A wanted density among crystals of space group Cmcm

Among 9 crystals of space group Cmcm, I want one whose density is 4.375 g/cm³, within 0.200 g/cm³. I run PBE in the unnamed plane-wave code, one candidate after another.

The mean atomic mass is known in advance for all candidates:

```
candidate,mean atomic mass (u)
NaC3,14.76
B3N,11.61
PtF,107.04
HfNb2O5,55.54
BeC,10.51
SrO,51.81
Y,88.91
Ca,40.08
GaAs,72.32
```

Among crystals of space group Cmcm, a higher mean atomic mass has mostly gone with a higher density in earlier results. This guides my choice.

First candidate: Ca. Result: 1.569 g/cm³.

Too low a result was obtained, and the next candidate, GaAs, was picked for its higher mean atomic mass of 72.32 u. Its result is 5.723 g/cm³.

Linear estimate: the target lies near a mean atomic mass of 61.86 u. The closest remaining candidate is HfNb2O5 (55.54 u), which gives 6.832 g/cm³.

HfNb2O5 went the wrong way, contrary to the rule of thumb. The mean atomic mass does not decide everything. The search goes on. To bring the value down, the search moved to a lower mean atomic mass: SrO, with 51.81 u, gave 4.399 g/cm³.

This crystal fits, which ends the search.